Finding the pressure that gives Zr2Al2O7 (C2/m) a target density

At which pressure does the density of Zr2Al2O7 (C2/m) reach 4.63 g/cm³, within 0.02 g/cm³? Calculations with PET-OMat-S+D3(BJ) in UPET 0.3.1 answer this. Calculations are available only at the following settings: 0, 4, 8 and 12 GPa.

At 0 GPa, the result is 4.15 g/cm³. The value so far is too low. Since pressure raises the density, the next run moves to 4 GPa, which gives 4.38 g/cm³.

A straight line through the last two runs reaches the target at about 8.3 GPa. The nearest available setting is 8 GPa, which gives 4.52 g/cm³. The last two runs, joined by a straight line, point to about 11.1 GPa. The run at 12 GPa, the nearest setting, gives 4.64 g/cm³. This lies within the tolerance of the target, so the search ends after four runs.